The share of Ag replaced by Al is adjusted until the lattice parameter c of TaCo2Ag (P4/mmm) lies within 0.02 Å of 2.99 Å. Each run uses PBE as implemented in VASP 6.6.1. The search is restricted to 0, 25, 50, 75 and 100 %, since runs are possible at these settings alone.

Starting at 50 %, the calculation returns 3.18 Å.

This value is too high. A single run does not show which way to go, so a second run is made at 100 %. It gives 2.99 Å. The target was 2.99 Å, and this result lies within the tolerance. The search therefore ends.